Finding the share of Mg replaced by Ge at which Mg3ZnO4 (Cmmm) reaches a target volume per atom

For Mg3ZnO4 (Cmmm), the aim is to find the share of Mg replaced by Ge at which the volume per atom comes to 11.91 Å³, within 0.10 Å³, using PBE calculations in GPAW. Only the settings 0, 33.3, 66.7 and 100 % were available for the runs.

First, 0 % is tried, giving 9.75 Å³. Because the opening run already used the outermost setting and came out too low, the search could move in one direction only. The next run used 66.7 %, with the result 11.96 Å³. The tolerance is satisfied at this point, which concludes the search. Between the runs, interpolation places exactly 11.91 Å³ at about 65.2 %.